Selecting a crystal by formation energy from crystals of the Cu3Au type that contain tin

A formation energy of -0.55 eV/atom, within 0.02 eV/atom, is the target for a search among 8 crystals of the Cu3Au type that contain tin. The calculations use r2SCAN in GPAW, one candidate after another. The table gives the volume per atom of the candidates, known from earlier calculations.

\begin{tabular}{lr}
\hline
candidate & volume per atom (Å³) \\
\hline
Mg3Sn & 22.07 \\
Nb3Sn & 18.69 \\
CaSn3 & 26.58 \\
YSn3 & 25.87 \\
Zn3Sn & 17.64 \\
AuSn3 & 24.44 \\
Pt3Sn & 16.39 \\
LaSn3 & 27.62 \\
\hline
\end{tabular}

Earlier results for crystals of the Cu3Au type that contain tin show that those with a larger volume per atom mostly have a lower formation energy. This guides the choice among the candidates.

The search starts with Zn3Sn, which gives 0.20 eV/atom. The result is too high. A crystal with a larger volume per atom follows, CaSn3 at 26.58 Å³, and gives -0.34 eV/atom. Too high, so the search moves to a larger volume per atom. The choice is LaSn3, with 27.62 Å³, which gives -0.56 eV/atom. This is the crystal that was looked for, and the search stops here.